### Screening crystals of space group P6_3/mmc that contain carbon for a set volume per atom

Here we ask which of 12 crystals of space group P6_3/mmc that contain carbon comes within 0.20 Å³ of a volume per atom of 10.41 Å³. Calculations with PBE in VASP 6.6.1 are run for one candidate after another. The table below lists the mean atomic mass of each candidate, which is already known.

```
candidate  mean atomic mass (u)
Li2CO3                    12.31
V4AlC3                    33.35
ScVC2                     29.98
Ti2AlC                    33.68
Ti2GaC                    44.37
Ti3SiC2                   32.62
Cr4GaB2C                  38.92
Y3Co6NiC2                 58.59
Ti2InC                    55.64
NbC                       52.46
Ta4NiC3                  102.32
Zr3AlC2                   54.11
```

When choosing among crystals of space group P6_3/mmc that contain carbon, it helps that a higher mean atomic mass has mostly gone with a larger volume per atom in earlier results for such crystals. We let this guide the search.

The first candidate is Ta4NiC3, and its volume per atom comes out at 12.39 Å³. That is too high, so next we take a crystal with a lower mean atomic mass: Y3Co6NiC2, whose mean atomic mass is 58.59 u. It gives 12.82 Å³. The result for Y3Co6NiC2 moved away from the target, against the rule of thumb, so mean atomic mass is not all that matters. The search goes on. We are too high, which points to a crystal with a lower mean atomic mass. With 33.35 u, V4AlC3 fits, and it gives 10.53 Å³. This is the crystal we were looking for.